Which of 9 crystals that contain tin has a shear modulus of 22.98 GPa, within 4.00 GPa? We calculate the shear modulus for one candidate at a time with HSE06 in the unnamed code. The table below summarizes what earlier calculations give for the volume per atom of each candidate.

| candidate | structure | volume per atom (Å³) |
|---|---|---|
| BaSnO3 | cubic perovskite | 14.0 |
| Si2GeSn3N8 | Cm | 10.9 |
| SnO2 | fluorite | 10.7 |
| SiGe2Sn3N8 | Cm | 11.1 |
| RhSn2 | fluorite | 21.0 |
| Ge3Sn3N8 | Imm2 | 11.4 |
| Ba2TiSnO6 | Fm-3m | 13.3 |
| Si3Sn3N8 | Imm2 | 10.6 |
| PdSn2 | fluorite | 22.5 |

Looking at earlier results for crystals that contain tin, a larger volume per atom usually comes with a lower shear modulus. The search makes use of this.

1. Our first calculation, for Ge3Sn3N8, yields 129.98 GPa.
2. The last result is too high, which points to a crystal with a larger volume per atom. For RhSn2, with 21.0 Å³, we get 34.44 GPa.
3. A straight line through the last two results puts the target at a volume per atom of about 22.2 Å³. Of the remaining candidates, PdSn2 (22.5 Å³) comes closest, and it gives 24.05 GPa.

This crystal fits the target of 22.98 GPa, which ends the search.